At what strain along [010] under uniaxial stress does the volume per atom of Zn4TeSe2S (Cm) reach 23.673 Å³, to within 0.020 Å³? We answer this with calculations using Stillinger-Weber in LAMMPS 22 Jul 2025. Calculations are possible at -2.4, -1.2, 0, +1.2 and +2.4 %, but not at any setting in between.

The first calculation is made at 0 % and gives 23.568 Å³. The value so far is too low. Since stretching a crystal usually gives it more volume, the next setting should be +1.2 %, which gives 23.666 Å³. As this falls within the tolerance, we stop the search, having made two runs in total.